Which of 11 gallium-doped crystals that contain carbon has a substitution energy of -0.5 eV, within 0.1 eV, is examined here with PET-OMAD-S in UPET, the substitution energy being calculated for one candidate at a time. The distance to the site's neighbours of each candidate, known from earlier calculations, is listed in the following table.

```
candidate  crystal structure                      defect  mean distance to neighbours (Å)
Ge4SnC                  P3m1  Ga-doped, cell of 24 atoms                            2.399
Si2Ge2SnC                 Cm  Ga-doped, cell of 36 atoms                            2.331
Si8GeC7                   Pm  Ga-doped, cell of 32 atoms                            2.050
Si3Ge3C2                P3m1  Ga-doped, cell of 32 atoms                            2.126
CdNi3C                 Pm-3m  Ga-doped, cell of 40 atoms                            2.585
Si3GeSnC3               P3m1  Ga-doped, cell of 32 atoms                            1.916
Si6GeC5                 Pmm2  Ga-doped, cell of 48 atoms                            2.039
SnGeSiC                  R3m  Ga-doped, cell of 28 atoms                            1.994
Si6GeC3                   Cm  Ga-doped, cell of 30 atoms                            2.305
NbC              zinc blende  Ga-doped, cell of 32 atoms                            2.057
Si4Ge3C                P-43m  Ga-doped, cell of 32 atoms                            2.107
```

Among gallium-doped crystals that contain carbon, a larger distance to the site's neighbours has been found in earlier results to go mostly with a lower substitution energy, and the selection was guided accordingly.

Calculation of Ga-doped Si6GeC5 as the first candidate yields 0.8 eV. This result is too high, so a crystal with a larger distance to the site's neighbours is taken next: Ga-doped Ge4SnC, with a distance to the site's neighbours of 2.399 Å. It gives -0.7 eV. A straight line through the last two results places the target at a distance to the site's neighbours of about 2.351 Å. Of the remaining candidates, Ga-doped Si2Ge2SnC comes nearest (2.331 Å) and gives -0.4 eV. This crystal meets the target within the tolerance and is thus the one being looked for.